**Finding the pressure that gives Ca3HfTiO7 (I4mm) the wanted band gap**

Using DD-PBE0 in VASP, I search for the pressure at which the band gap of Ca3HfTiO7 (I4mm) equals 3.631 eV, within 0.010 eV. All structures come from an earlier relaxation with r2SCAN. For this question, I am limited to 0, 4, 8, 12 and 16 GPa.

A run at 12 GPa comes first, and it yields 3.728 eV. That is too high, and a single run does not tell me which way to go, so I make a second run at 8 GPa. It gives 3.681 eV. The linear estimate from the last two runs puts the target at about 3.7 GPa. The nearest setting I can use is 4 GPa, and there I get 3.630 eV. That meets the tolerance, and the search is complete.

The table below lists all the runs I have just described, in the order in which I made them.

\begin{tabular}{lr}
\hline
pressure (GPa) & band gap (eV) \\
\hline
12 & 3.728 \\
8 & 3.681 \\
4 & 3.630 \\
\hline
\end{tabular}